Which of 12 crystals of three elements has a volume per atom of 18.3 Å³, within 0.3 Å³? To find out, we run PBEsol calculations in VASP 6.6.1, one candidate per run.

For every candidate, we already know the mean atomic mass, listed here:

| candidate | mean atomic mass (u) |
|---|---|
| Hf5VC4 (P-3m1) | 99.14 |
| CdCuO2 (P2_1/m) | 51.99 |
| MgCu4O5 (I-4m2) | 35.85 |
| NbCrN2 (R-3m) | 43.23 |
| TaNbAl10 (P312) | 45.31 |
| Ga2AsN3 (R3) | 42.73 |
| Pt4SiPb3 (Pm) | 178.75 |
| Ni5AuSn6 (R-3) | 100.22 |
| NiReBi (half-Heusler) | 151.29 |
| TiAl3C3 (P6_3/mmc) | 23.55 |
| ZrZnN2 (Ima2) | 46.15 |
| MgCuO2 (P2_1/m) | 29.96 |

Earlier results for crystals of three elements show that those with a higher mean atomic mass mostly have a larger volume per atom, so we use that to choose.

The first candidate is Ga2AsN3, and it gives 12.5 Å³. Below the target. Next is Ni5AuSn6, whose mean atomic mass is higher at 100.22 u, giving 17.6 Å³. The result lies below the target. The next candidate therefore has a higher mean atomic mass, namely NiReBi at 151.29 u, and gives 18.3 Å³. This is the crystal that meets 18.3 Å³, and we stop.